**A screen of films that contain cadmium by surface energy**

Our aim was to find a candidate among 11 films that contain cadmium with a surface energy within 0.020 J/m² of 0.836 J/m². The calculations were done one crystal at a time in UPET with PET-OMat-S+D3(BJ).

Earlier calculations give us the mean nearest-neighbour distance of each candidate, listed in the following table.

| candidate | crystal structure | film | mean nearest-neighbour distance (Å) |
|---|---|---|---|
| ZnCd2SeS2(100) | Imm2 | 8.1 Å | 2.394 |
| Mg2CdO3(110) | I4/mmm | 8.9 Å | 2.127 |
| MgZn2Cd2Te5(11-20) | R3m | 4.5 Å | 2.663 |
| Cd5Te4Se(11-20) | R3m | 9.1 Å | 2.742 |
| Zn4CdSe5(100) | I-4m2 | 4.0 Å | 2.414 |
| CdSnO3(11-20) | R-3 | 11.0 Å | 2.088 |
| Ba2CdAs2(100) | Cmc2_1 | 6.8 Å | 2.873 |
| Cd2HgTe2S(010) | Imm2 | 4.5 Å | 2.637 |
| Cd4TeSeS2(010) | Cm | 6.4 Å | 2.564 |
| MgCdSe2(11-20) | P3m1 | 4.3 Å | 2.544 |
| ZnCdSe2(11-20) | R3m | 4.2 Å | 2.451 |

Our choice was guided by earlier results for films that contain cadmium, where those with a larger mean nearest-neighbour distance mostly have a lower surface energy. We started with ZnCd2SeS2(100), which gives 0.536 J/m². Since this is too low, the next candidate should have a smaller mean nearest-neighbour distance. We chose Mg2CdO3(110) (2.127 Å) and got 0.841 J/m². This matches 0.836 J/m² within the tolerance, so the search is over.